Finding the shear strain between [110] and [001] that gives Ba2CuWO6 (Fm-3m) a target mean nearest-neighbour distance

At which shear strain between [110] and [001] does the mean nearest-neighbour distance of Ba2CuWO6 (Fm-3m) come to 2.1646 Å, within 0.0004 Å? Calculations with PET-OMat-S in UPET answer the question. For this question, the data set offers runs at 0, +1.2, +2.4 and +3.6 % and nowhere else.

Starting at +3.6 %, the calculation gives 2.1590 Å.

A value that is too low at the outermost setting leaves only one direction open. The search therefore tries +1.2 % next and obtains 2.1645 Å.

This value falls within the tolerance of the target, so the search ends here after two runs.